The goal is the thickness of a film with (11-20) faces at which MgZnO2 (P3m1) has an electron affinity of 3.48 eV, to within 0.01 eV. Each run uses PBE in VASP 6.6.1. The available settings are 4.9, 6.6, 8.2 and 9.9 Å. No others can be computed.

At 9.9 Å, the result is 3.68 eV.

The value from the first run is too high. That run used an extreme setting, so every remaining setting lies on one side. We try 6.6 Å next and get 3.58 eV.

The direction was right, the step too small. Next is 4.9 Å, which gives 3.48 eV.

Close enough to the target of 3.48 eV. The search ends after three runs.